Which of 12 crystals that contain gallium has a formation energy of −1.407 eV/atom, to within 0.050 eV/atom? To answer this, the formation energy is calculated candidate by candidate with r2SCAN, using the unnamed plane-wave code.

The table below gives the known mean atomic mass of all candidates.

```json
[
  {"candidate": "Sc2Ga4FeGe2", "structure": "I4/mmm", "mean atomic mass (u)": 63.3},
  {"candidate": "Ga3InBSb5", "structure": "R3m", "mean atomic mass (u)": 94.4},
  {"candidate": "Sc3Ga2InN6", "structure": "Cm", "mean atomic mass (u)": 39.4},
  {"candidate": "Ca2GaAgSe4", "structure": "I-42m", "mean atomic mass (u)": 71.7},
  {"candidate": "AlGaAg2Te4", "structure": "I-4", "mean atomic mass (u)": 102.9},
  {"candidate": "Ga3CuP2Te2", "structure": "P-4m2", "mean atomic mass (u)": 73.7},
  {"candidate": "Al2Ga3InN6", "structure": "P31m", "mean atomic mass (u)": 38.5},
  {"candidate": "Ga4SbAsP2", "structure": "Pm", "mean atomic mass (u)": 67.2},
  {"candidate": "Sc3AlGa2N6", "structure": "Cm", "mean atomic mass (u)": 32.1},
  {"candidate": "Y3GaO", "structure": "Pm-3m", "mean atomic mass (u)": 70.5},
  {"candidate": "LuAl2GaO6", "structure": "P4/mmm", "mean atomic mass (u)": 39.5},
  {"candidate": "Ga6S7", "structure": "P2_1/m", "mean atomic mass (u)": 49.4}
]
```

For crystals that contain gallium, earlier results indicate that a higher mean atomic mass mostly comes with a higher formation energy, so the next candidate is picked accordingly. The search starts with Sc2Ga4FeGe2, whose formation energy is calculated to be −0.442 eV/atom. Because the last result is too high, we move to Sc3AlGa2N6, whose mean atomic mass of 32.1 u is lower. The calculation yields −1.381 eV/atom. That agrees with the target of −1.407 eV/atom closely enough, so this is the crystal in question, and the search stops.